### Determination of the pressure at which Ge2SnTe3 (P4/mmm) attains a specified change in volume per atom

The aim is a change in volume per atom of -9.906 % (tolerance 0.400 %) for Ge2SnTe3 (P4/mmm), to be reached by adjusting the pressure. All runs are carried out with CP2K at the PBE level. Calculations are available only at the settings 2, 4, 6 and 8 GPa.

At 2 GPa, a value of -3.793 % is obtained. At the outermost setting used in the first run, the value came out too high, which leaves only the settings on one side. Of these, 4 GPa is taken next and gives -7.048 %. From a straight line through the two latest points, the target is expected at about 5.8 GPa. A run at 6 GPa, the nearest possible setting, gives -9.862 %. The result agrees with the target, -9.906 %, to within the tolerance. The search is therefore stopped.